A crystal with a density of 10.57 g/cm³, within 0.20 g/cm³, was searched for among 13 crystals that contain zirconium. To this end, the density was computed with VASP 6.6.1, using PBEsol, for one candidate at a time.

The following table gives the known mean atomic mass for each candidate.

```json
[
  {"candidate": "Zr3Hf3C2N4 (Pm)", "mean atomic mass (u)": 74.1},
  {"candidate": "BaZrN2 (R-3m)", "mean atomic mass (u)": 64.1},
  {"candidate": "ZrTi3S7O (Cm)", "mean atomic mass (u)": 39.6},
  {"candidate": "ZrHf2GeO8 (P2/m)", "mean atomic mass (u)": 54.1},
  {"candidate": "ZrHfSe4 (R-3m)", "mean atomic mass (u)": 97.6},
  {"candidate": "Zr2HfGeO8 (Pmmm)", "mean atomic mass (u)": 46.8},
  {"candidate": "ZrAl (CsCl type)", "mean atomic mass (u)": 59.1},
  {"candidate": "Zr2HfSn3N8 (C2/m)", "mean atomic mass (u)": 59.2},
  {"candidate": "Zr2SnPbO6 (Pmm2)", "mean atomic mass (u)": 60.4},
  {"candidate": "ZrHfN2 (Pmmn)", "mean atomic mass (u)": 74.4},
  {"candidate": "Zr4Si7Ge (C2)", "mean atomic mass (u)": 52.8},
  {"candidate": "ZrSi (P6_3/mmc)", "mean atomic mass (u)": 59.7},
  {"candidate": "SrZr2PbO6 (Pmm2)", "mean atomic mass (u)": 57.3}
]
```

For crystals that contain zirconium, earlier results indicate that the density is mostly higher when the mean atomic mass is higher. This relation was applied in selecting the candidates. The first candidate was Zr3Hf3C2N4, for which a density of 10.35 g/cm³ was obtained. The result lay below the target. Accordingly, a candidate with a higher mean atomic mass was selected, namely ZrHfN2 (74.4 u), which gave 10.68 g/cm³. This crystal matches the target of 10.57 g/cm³ within the tolerance and was accordingly taken as the result of the search.